The question here is which biaxial strain in the (100) plane sets the in-plane stress of MnFeCoPt (Pmmm) to -3.03 GPa, within 0.30 GPa, and we answer it with PBEsol calculations in Quantum ESPRESSO. Only the settings -1, -0.5, +0.5 and +1 % are open to calculation.

At +0.5 %, the first run yields 1.48 GPa. The value so far is too high. Since more stretching needs more tensile stress, the next run moves to -1 %, which gives -3.19 GPa. The value falls within the tolerance, and the search concludes here.